The question is at which biaxial strain in the (010) plane the density of NaLi2Bi3S6 (C2/m) reaches 5.045 g/cm³. A tolerance of 0.020 g/cm³ is allowed. Calculations with PBE in Quantum ESPRESSO answer it. We can run the calculation at -1.5, 0, +1.5 and +3 %, and at no other setting.

The search begins at 0 %. This gives 5.227 g/cm³. The value so far is too high. We know that stretching a crystal usually lowers its density. The next setting is therefore +3 %. It gives 5.003 g/cm³. The runs at 0 % and +3 % lie on either side of the target. A run at +1.5 %, between them, follows. It returns 5.115 g/cm³. No available setting meets the target of 5.045 g/cm³. It falls between the results for +1.5 % and +3 %. These two settings are neighbours. Neither is close enough. The nearer one is +3 % at 5.003 g/cm³. Linear interpolation puts the target near +2.4 %.

The runs are summarized in the following table. They appear in the order in which they were carried out.

| strain (%) | density (g/cm³) |
|---|---|
| 0 | 5.227 |
| 3 | 5.003 |
| 1.5 | 5.115 |